Among 13 crystals that contain titanium, I'm looking for one whose density comes to 5.118 g/cm³, within 0.200 g/cm³. Method: LDA in CP2K 2026.2, one candidate per run. Here is the known mean atomic mass for every candidate:

| candidate | structure | mean atomic mass (u) |
|---|---|---|
| TiAlCu2 | Heusler | 50 |
| Ti3MoN2 | Imm2 | 45 |
| TiSe2 | P4_2/nmc | 69 |
| TiO2 | P6_222 | 27 |
| TiSn2S6 | C2/m | 53 |
| ZrTiN2Cl2 | Pmm2 | 40 |
| TiSnO4 | P6_3mc | 38 |
| TiMoSeS | P3m1 | 64 |
| Ti3Se4S2 | P3m1 | 58 |
| TiInCu2 | Heusler | 72 |
| Ca2Ti2O5 | P4/mmm | 28 |
| Ti2N2O | I4/mmm | 28 |
| TiAl3 | Cmmm | 32 |

Earlier results for crystals that contain titanium show that those with a higher mean atomic mass mostly have a higher density as well. That guides which candidate to try. Candidate 1 is Ca2Ti2O5, with a density of 4.079 g/cm³. That's too low, so next is a crystal with a higher mean atomic mass: TiSnO4, at 38 u. It gives 2.497 g/cm³. Against the rule of thumb, TiSnO4 moved away from the target. Mean atomic mass is a guide, not the whole story. Since the last value is too low, the next candidate is Ti3Se4S2, with a higher mean atomic mass of 58 u. We obtain 5.037 g/cm³. This crystal fits the target of 5.118 g/cm³. The search ends here.